Among 13 crystals that contain molybdenum, one with an effective electron mass of 1.01 mₑ, within 0.02 mₑ, is to be found. Candidates are calculated one by one with r2SCAN+rVV10 in the unnamed plane-wave code. We start from known values. The minimum direct gap of each candidate has been calculated before, and the table shows the results.

```
candidate          minimum direct gap (eV)
W2MoS6 (P3m1)                          1.6
WMo3SeS7 (P3m1)                        1.2
ZnMoN2 (P6_3/mmc)                      1.8
W3MoS8 (P-6m2)                         1.5
LiMoBiO6 (Imma)                        2.0
WMo3Se8 (P-6m2)                        1.4
MoO3 (P2_1/m)                          3.2
CrMoO6 (Pm)                            2.7
MoTeS (R3m)                            1.5
WMoTe4 (P-6m2)                         1.0
Mo2TeSeS2 (P3m1)                       1.2
W2MoO6 (P3m1)                          1.4
MoSe2 (P6_3/mmc)                       1.5
```

Among crystals that contain molybdenum, a larger minimum direct gap mostly goes with a larger effective electron mass, according to earlier results. This helps us choose the next candidate.

1. Our first choice is W2MoS6, which gives 0.65 mₑ.
2. The value falls short, which points to a crystal with a larger minimum direct gap. For ZnMoN2 (minimum direct gap 1.8 eV) the calculation yields 0.53 mₑ.
3. The result for ZnMoN2 moved away from the target, against the rule of thumb. So the minimum direct gap is not all that counts, and we continue. We are below the target, so we move to LiMoBiO6, with a larger minimum direct gap of 2.0 eV. Its result is 1.00 mₑ.

The result fits the target of 1.01 mₑ, so this is the crystal we wanted. In all, the search took three runs.